## Finding the share of Cu replaced by Pd that gives Nb2Al3Cu (P6_3/mmc) the wanted distance to the site's neighbours

The question here is at which share of Cu replaced by Pd the distance to the site's neighbours of Nb2Al3Cu (P6_3/mmc) reaches 2.5138 Å, within 0.0003 Å. I answer it with calculations using r2SCAN in the unnamed plane-wave code. For reference, the settings that can be run are 0, 8.33, 16.67 and 25 %. Values in between cannot be computed directly.

First run: at 25 %, the value is 2.5194 Å. The starting point was the extreme setting, and the value it produced was too high. Because no setting lies further out, the remaining candidates are all on one side. Running 8.33 % gives 2.5133 Å.

The results at 8.33 % and 25 % bracket the target. A run at 16.67 %, between the two, gives 2.5140 Å. With this result inside the tolerance, the search is complete after three runs.